Here the question is which of 10 crystals that contain zirconium gives a c-axis product of resistivity and mean free path of 25.7 ×10⁻¹⁶ Ω m². A deviation of 0.6 ×10⁻¹⁶ Ω m² is allowed. The c-axis product of resistivity and mean free path is calculated candidate by candidate, using PBE in VASP. For each candidate, the Fermi velocity has already been calculated. The values are collected below.

| candidate | structure | mean Fermi velocity (×10⁵ m/s) |
|---|---|---|
| Zr2CN | P4/mmm | 7.9 |
| ZrHfCN | P4/mmm | 8.4 |
| ZrRuN2 | P-6m2 | 2.7 |
| Zr2CN | R-3m | 8.0 |
| ZrCrN2 | P4/mmm | 5.5 |
| ZrWGe | P3m1 | 3.6 |
| ZrCd | P4/nmm | 4.0 |
| ZrVSi2 | R-3m | 2.9 |
| ZrNbCN | P3m1 | 4.7 |
| ZrN | rock salt | 10.1 |

Among crystals that contain zirconium, a higher Fermi velocity mostly goes with a smaller c-axis product of resistivity and mean free path. Earlier results show this. We use it to pick the next candidate. The first calculation is for ZrRuN2. It gives a c-axis product of resistivity and mean free path of 31.7 ×10⁻¹⁶ Ω m². This lies above the target. A higher Fermi velocity should help. ZrNbCN is taken next, with a Fermi velocity of 4.7 ×10⁵ m/s. The result is 15.1 ×10⁻¹⁶ Ω m². A straight line through the last two results puts the target at a Fermi velocity of about 3.4 ×10⁵ m/s. Among the crystals left, ZrWGe comes nearest, at 3.6 ×10⁵ m/s. It gives 26.0 ×10⁻¹⁶ Ω m². This is the crystal we were looking for.